## Selection among crystals that contain iron by maximum zone-centre phonon frequency without LO shift

A crystal with a maximum zone-centre phonon frequency without LO shift of 277 cm⁻¹ within 6 cm⁻¹ is sought among 8 crystals that contain iron. The calculations, performed one candidate at a time, employ PET-OMat-S in UPET 0.3.1. The candidates and their known mean atomic mass are listed as follows.

| candidate | structure | mean atomic mass (u) |
|---|---|---|
| Fe2CoNi | Imm2 | 57.3 |
| Fe2CoNi3Pt2 | Pmm2 | 92.1 |
| Fe3CoSe2S2 | Pm | 56.1 |
| Fe2NiPdPt2 | Cm | 111.2 |
| MnFeNi5Pt | Pmmm | 74.9 |
| SrFeSnAsO6 | R3 | 43.3 |
| FeAgPd6 | P4/mmm | 100.3 |
| Fe4Co3Ni | Im-3m | 57.4 |

The choice of the next candidate is informed by earlier results for crystals that contain iron, in which the maximum zone-centre phonon frequency without LO shift tends to be lower where the mean atomic mass is higher.

Calculation of the maximum zone-centre phonon frequency without LO shift of Fe2CoNi, the first candidate, gives 297 cm⁻¹. This result is too high, so a crystal with a higher mean atomic mass is chosen next: Fe4Co3Ni, with a mean atomic mass of 57.4 u. It gives 284 cm⁻¹. The value lies above the target. The next candidate, MnFeNi5Pt, has a higher mean atomic mass of 74.9 u and gives 279 cm⁻¹. This crystal is therefore the one sought, and the search ends after three runs.